## Dependence of the mean nearest-neighbour distance of ZrHf2O6 (P-3m1) on pressure

At what pressure does the mean nearest-neighbour distance of ZrHf2O6 (P-3m1) come to 2.1794 Å, within 0.0010 Å? Calculations with PET-MAD-S 1.6 in UPET answer this. The computed data cover only the settings 0, 2.5, 5 and 10 GPa.

The first run, at 0 GPa, gives 2.1860 Å. It is known that pressure usually brings the atoms closer together. As the value obtained so far is too high, 5 GPa is chosen next and yields 2.1732 Å.

A straight line through the last two runs reaches the target at about 2.6 GPa, and the nearest available setting, 2.5 GPa, gives 2.1795 Å. The result matches the target of 2.1794 Å within the tolerance, so the search ends after three runs.

A complete list of the runs, in the order made, follows.

```
pressure (GPa)  mean nearest-neighbour distance (Å)
0                                            2.1860
5                                            2.1732
2.5                                          2.1795
```